The aim is a mean nearest-neighbour distance of 2.5719 Å for CdS (zinc blende), within 0.0030 Å, by changing the share of S replaced by Se. Each setting was calculated with r2SCAN, using VASP 6.6.1. Keep in mind that we can only run the calculations at 0, 25, 50, 75 and 100 %, so the answer has to be one of those settings.

A first run at 25 % gives 2.5653 Å.

That lies below the target, and from one run there is no way to know the right direction. So I checked 0 %, and it gives 2.5475 Å.

This took the result further from the target. The next run is therefore on the other side, at 75 %, giving 2.5988 Å.

Now the target is caught between 25 % and 75 %, so 50 % comes next. It gives 2.5824 Å.

The search ends without a match. The target of 2.5719 Å falls between the results for the neighbouring settings 25 % and 50 %, and both miss it by more than the tolerance. 25 % comes closest, with 2.5653 Å. Interpolating linearly, the target would be reached at roughly 35 %.